Crystals that contain zinc: identification of a crystal with a specified effective electron mass

Task: among 12 crystals that contain zinc, find one with an effective electron mass of 0.347 mₑ ± 0.030 mₑ. Candidates are calculated one by one with vdW-DF-cx in SIESTA. Prior to these calculations, all structures had been relaxed with PBEsol.

The table below lists the band gap for each candidate, as obtained in earlier calculations.

```
candidate	band gap (eV)
Zn8Se3S5 (P3m1)	1.795
Na2Zn2SeC (P4mm)	0.644
ScZnAlO4 (R3m)	3.404
MgZn2CdO4 (Amm2)	0.791
Zn3Cd5Se7S (R3m)	0.761
Zn3Te2Se (P3m1)	0.853
MgZnSe2 (P6_3mc)	1.868
ZnSnO3 (R32)	1.160
LiNbZnO4 (P4_122)	2.910
ZnCdW2O8 (P2)	2.901
ZnBeO2 (I-42d)	2.863
Zn2GeSnO6 (R3)	1.422
```

Previous results show that, for crystals that contain zinc, the band gaps and effective electron masses mostly rise together: a larger band gap goes with a larger effective electron mass. The choice was made accordingly.

For LiNbZnO4, taken first, the effective electron mass is found to be 0.918 mₑ. Above target, hence a candidate with a smaller band gap: Zn8Se3S5 (band gap 1.795 eV) gives 0.150 mₑ. By the linear estimate, the band gap should be about 2.081 eV. Nearest among the remaining crystals: MgZnSe2, 1.868 eV, giving 0.135 mₑ. MgZnSe2 does not follow the rule of thumb: its result moved away from the target. Factors besides the band gap matter. Search continued. Since the result is too low, ZnBeO2 follows, its band gap being larger at 2.863 eV. It gives 0.349 mₑ. With this result the search ends, since this crystal is the one being looked for.